A search was made among 14 crystals of space group R3m for a basal-plane product of resistivity and mean free path of 33.43 ×10⁻¹⁶ Ω m², within 0.40 ×10⁻¹⁶ Ω m², with each candidate calculated in turn using r2SCAN in the unnamed code. The table below gives the volume per atom of every candidate, as known from previous calculations.

```
candidate	volume per atom (Å³)
TaNbCN	11.035
ZrTaCN	11.658
AlInSbN	21.592
Ti2InN	14.311
TiVCN	9.252
TaNbVC2	11.946
BaNiCu2	20.513
Ta2AlC	14.271
TaMoC2	13.333
Hf2InC	17.614
VWCN	9.767
GaMo2C	13.141
TaMoCN	10.826
TiTaCN	10.400
```

Among crystals of space group R3m, a larger volume per atom had been found mostly to go with a larger basal-plane product of resistivity and mean free path in earlier results. The search made use of this trend.

1. The first candidate was ZrTaCN, whose basal-plane product of resistivity and mean free path came out as 8.04 ×10⁻¹⁶ Ω m².
2. As the value fell short of the target, the next candidate was AlInSbN, whose volume per atom was larger at 21.592 Å³. The result was 33.15 ×10⁻¹⁶ Ω m².

This crystal satisfied the requirement of 33.43 ×10⁻¹⁶ Ω m², and the search closed after two runs.